This section identifies which of 12 crystals that contain platinum has a mean nearest-neighbour distance of 2.456 Å, within 0.010 Å. We calculated candidates one by one with PET-MAD-S 1.6 in UPET. The table gives the mean atomic mass, known beforehand for all candidates.

```
candidate     structure  mean atomic mass (u)
Ag2Pt3             C2/m                   160
Hf3PtS8            R-3m                    82
TiPt3Si4             Pm                    93
PtPb4              Ccce                   205
Pt6Si2Ge            P-6                   144
CuPtIrRu           P3m1                   138
MgPt3N3F3            Pm                    71
PtIrGe2          Pmc2_1                   133
PtSb        zinc blende                   158
Cs2PtBr3F3         Fmm2                    84
Cd3Pt2Sn            R3m                   141
Cu2AgPt          I4/mmm                   108
```

Among crystals that contain platinum, a higher mean atomic mass mostly goes with a larger mean nearest-neighbour distance, according to earlier results. This trend guided the search. MgPt3N3F3 was calculated first. It gives 1.905 Å. The value is too low. The next candidate, PtSb, has a higher mean atomic mass of 158 u and gives 2.595 Å. A straight line through the last two results puts the target at a mean atomic mass of about 140 u. Of the remaining candidates, Cd3Pt2Sn comes nearest (141 u). It gives 2.739 Å. For Cd3Pt2Sn, the value went the wrong way. The mean atomic mass alone does not decide the result. To lower the result, we chose TiPt3Si4, whose mean atomic mass is lower (93 u). This gives 2.473 Å. The linear estimate for the mean atomic mass is 90 u. Among those left, Cs2PtBr3F3 is closest, at 84 u. Its value is 2.465 Å. This crystal meets the target of 2.456 Å, and the search ends.